To find a crystal among 13 crystals of space group I-4 with a band gap of 1.2 eV, within 0.1 eV, the candidates were calculated one by one with PBEsol, using Quantum ESPRESSO.

The volume per atom of each candidate was already known from earlier calculations and is listed below.

```json
[
  {"candidate": "MgAl2GeN4", "volume per atom (Å³)": 11.1},
  {"candidate": "In2HgTe4", "volume per atom (Å³)": 34.3},
  {"candidate": "LiGeBSe4", "volume per atom (Å³)": 22.1},
  {"candidate": "GaInCu2Te4", "volume per atom (Å³)": 28.2},
  {"candidate": "AlGaCu2S4", "volume per atom (Å³)": 18.1},
  {"candidate": "LiAuRe2O8", "volume per atom (Å³)": 13.1},
  {"candidate": "SrCaTaGaO6", "volume per atom (Å³)": 11.8},
  {"candidate": "BPSe4", "volume per atom (Å³)": 22.2},
  {"candidate": "AlInCu2Te4", "volume per atom (Å³)": 28.2},
  {"candidate": "Al2CuAgSe4", "volume per atom (Å³)": 22.6},
  {"candidate": "BaWMoPbO8", "volume per atom (Å³)": 15.6},
  {"candidate": "YAl2InN4", "volume per atom (Å³)": 13.2},
  {"candidate": "ScAl2InN4", "volume per atom (Å³)": 12.4}
]
```

For crystals of space group I-4, a larger volume per atom had mostly coincided with a smaller band gap in earlier results, so candidates were selected with this in mind.

The search began with AlInCu2Te4, which gave 0.5 eV. As the result lay below the target, Al2CuAgSe4 was taken next for its smaller volume per atom of 22.6 Å³, and it gave 0.9 eV. Based on a linear estimate from the last two results, the target corresponded to a volume per atom of about 18.4 Å³. Next came AlGaCu2S4, the nearest remaining candidate (18.1 Å³), which gave 1.2 eV. This crystal met the target within the tolerance, which concluded the search after three runs.